We have 11 crystals of space group Cmcm, and we want to find one with a formation energy of 0.342 eV/atom, within 0.050 eV/atom. The formation energy is calculated with r2SCAN+D3(BJ) in VASP, one candidate at a time. For each candidate, the mean nearest-neighbour distance is already known from earlier calculations. The table that follows lists them.

| candidate | mean nearest-neighbour distance (Å) |
|---|---|
| AgC2N3 | 1.334 |
| CuO2 | 1.944 |
| CuBiTeCl2 | 2.713 |
| LiBiSCl2 | 2.537 |
| CsAuO | 2.343 |
| TaPtTe5 | 2.717 |
| CuBiSCl2 | 2.543 |
| LiC2N3 | 1.359 |
| CuBiCl2O | 2.330 |
| AgBiSCl2 | 2.641 |
| AuC2N3 | 1.317 |

Let us use what is already known about crystals of space group Cmcm. For these crystals, earlier results show that a larger mean nearest-neighbour distance mostly comes with a lower formation energy, and this helps us decide which candidate to try.

First we take CuBiCl2O, for which the formation energy is -0.911 eV/atom. Too low, so next comes AuC2N3 with a smaller mean nearest-neighbour distance of 1.317 Å, giving 0.359 eV/atom. We can stop here: this crystal meets the target of 0.342 eV/atom.